For YSc2AlN4 (I4/mmm), the question is which strain along [100] under uniaxial stress gives a volume per atom of 11.445 Å³ within 0.010 Å³. It is answered with PBEsol calculations, run in VASP 6.6.1. For this question the available settings are 0, +1, +2 and +3 %. No other values can be computed.

Starting at +2 %, the calculation gives 11.580 Å³. Here the value is too high, and stretching a crystal usually gives it more volume. This points to 0 % as the next setting, which yields 11.442 Å³. This is within the tolerance of the target, so the search ends after two runs.